Among 15 crystals that contain germanium, we look for one with a density of 15.8 g/cm³, within 0.3 g/cm³. The density is calculated for one candidate at a time with PET-MAD-S 1.6 in UPET. The mean atomic mass needs no new calculation, since it is known for every candidate. Here it is.

| candidate | structure | mean atomic mass (u) |
|---|---|---|
| Si4Ge5Sn2C | Cm | 60 |
| Si4Ge4SnC | R3m | 53 |
| W2Si3Ge | Amm2 | 87 |
| BaPd2GeP | P4mm | 91 |
| SiGe5 | P-3m1 | 65 |
| HfGeN2 | P4/mmm | 70 |
| GeSnS2 | R-3m | 64 |
| Pt6Si2Ge | P31m | 144 |
| Cs2GeF6 | Fm-3m | 50 |
| Zn2GeSnO6 | R3 | 42 |
| TiGe | rock salt | 60 |
| GeSnTeS | Cm | 88 |
| Si9Ge | Cm | 33 |
| Cd2Ge2Sb3P | C2 | 96 |
| Si6GeSn | Pm | 45 |

The choice of candidates is guided by what earlier results show for crystals that contain germanium: a higher mean atomic mass usually comes with a higher density.

Starting with Si4Ge4SnC, we find a density of 4.3 g/cm³.

The result is below the target. Turning to a crystal with a higher mean atomic mass, we pick Pt6Si2Ge (144 u) and get 15.8 g/cm³.

That result lies within the tolerance, which makes this crystal the one being sought. The search ends after two runs.